## Matching a wanted maximum zone-centre phonon frequency without LO shift within crystals of space group Fm-3m

Out of 11 crystals of space group Fm-3m, we want the one with a maximum zone-centre phonon frequency without LO shift of 680 cm⁻¹, within 20 cm⁻¹. Candidates are calculated in turn with SevenNet-0, using SevenNet. The table shows the bulk modulus of every candidate, taken from earlier calculations.

| candidate | bulk modulus (GPa) |
|---|---|
| Ca2MgSO6 | 159.81 |
| Ba2CeRuO6 | 126.54 |
| SrHfRu2O6 | 195.49 |
| La2VCuS6 | 85.57 |
| Ba2TaRuO6 | 148.80 |
| RbLi2BiI6 | 21.37 |
| BaCaSn2O6 | 139.57 |
| BaCaZr2O6 | 155.65 |
| BaCaHf2O6 | 165.64 |
| Ca2CuWO6 | 139.79 |
| CsGaCl3 | 21.39 |

Among crystals of space group Fm-3m, a higher bulk modulus has mostly gone with a higher maximum zone-centre phonon frequency without LO shift in earlier results. That guides which candidate we try.

For SrHfRu2O6, the first candidate, the maximum zone-centre phonon frequency without LO shift is 707 cm⁻¹. Above the target, so a lower bulk modulus is next: BaCaHf2O6 with 165.64 GPa. Result: 823 cm⁻¹. BaCaHf2O6 broke the pattern and moved away from the target. Bulk modulus is only a guide, and we continue the search. Since that is too high, we choose Ba2CeRuO6, with a lower bulk modulus of 126.54 GPa, and obtain 682 cm⁻¹. That is close enough to 680 cm⁻¹. This crystal is the answer, and the search took three runs.